Which of 8 crystals of space group C2 has an estimated Vickers hardness of 6.7 GPa, within 0.3 GPa? The estimated Vickers hardness is calculated with PET-MAD-S 1.6 in UPET 0.3.1, one candidate at a time.

The volume per atom of each candidate, known from earlier calculations:

| candidate | volume per atom (Å³) |
|---|---|
| Al2AsP | 21.696 |
| Si5Ge2C3 | 13.851 |
| Ga3In2As2N3 | 16.974 |
| Ga2In4Sb3P3 | 27.886 |
| In5As2P3 | 26.759 |
| Ga3In2N5 | 12.913 |
| AlGa2In4As7 | 25.893 |
| Al2GaIn4As7 | 25.877 |

Earlier results show a pattern for crystals of space group C2. Those with a larger volume per atom mostly have a lower estimated Vickers hardness, which guides the next pick.

1. For In5As2P3, the first candidate, the result is 4.2 GPa.
2. The result falls short, so the search moves to a smaller volume per atom: Al2AsP (21.696 Å³) yields 6.6 GPa.

This crystal is the one looked for, found after two runs.